Finding a crystal with a set minimum direct gap among crystals that contain indium

Out of 11 crystals that contain indium, we want the one with a minimum direct gap of 1.12 eV within 0.05 eV. The minimum direct gap comes from PBE+rVV10L calculations in VASP, done candidate by candidate. Before these calculations, all structures had been relaxed with PBE. Each candidate's mean atomic mass is known in advance and given below.

```
candidate          mean atomic mass (u)
Sc2Al3InN6 (Amm2)                    31
Y6ScInN8 (P2/m)                      50
GaInN2 (R-3m)                        53
Sc3In2N5 (R-3m)                      43
In2O3 (R-3c)                         56
GaInO3 (Cm)                          47
Ga5InP6 (Cm)                         54
AlGaInAs3 (Imm2)                     73
BaSrIn2O5 (Cc)                       59
AlInAsP (P3m1)                       62
AlInO3 (R32)                         38
```

Earlier results for crystals that contain indium show that those with a higher mean atomic mass mostly have a smaller minimum direct gap. We use this to guide the choice among the candidates.

Our first calculation is for GaInN2: 0.52 eV. Below target, so we go to Sc3In2N5, whose mean atomic mass is lower at 43 u. Result: 1.84 eV. Drawing a straight line through the last two points, we expect the target near a mean atomic mass of 48 u. So we take GaInO3 (47 u) and get 1.10 eV. That meets the target of 1.12 eV within the tolerance, and the search stops here.